**Which of the crystals that contain lithium has the wanted minimum direct gap**

This entry searches 10 crystals that contain lithium for one with a minimum direct gap of 2.838 eV, within 0.080 eV. Candidates are calculated one by one with PBE in CP2K. Known formation energy, taken from earlier calculations, per candidate:

```
candidate   structure  formation energy (eV/atom)
Li4AgBr5         R-3m                       -1.40
SrLi3ScTe4      P-43m                       -1.02
NaLiTa2O6        Cmmm                       -2.72
Li2AlInTe4        I-4                       -0.76
Li5TaSe5         C2/m                       -1.01
LiCuHBr           R3m                       -0.46
LiTaO3           Pnma                       -2.68
LiTa2AgO6        Cmmm                       -2.38
LiAlS2           Pmmm                       -0.90
LiNbS2       P6_3/mmc                       -1.36
```

For crystals that contain lithium, earlier results indicate that the minimum direct gap is mostly smaller where the formation energy is higher. The search uses this to decide which candidate to try.

Starting with Li5TaSe5 gives a minimum direct gap of 0.602 eV. The result is below the target. NaLiTa2O6 has a lower formation energy (-2.72 eV/atom) and is tried next. It gives 2.835 eV. That matches 2.838 eV. Search done after two runs.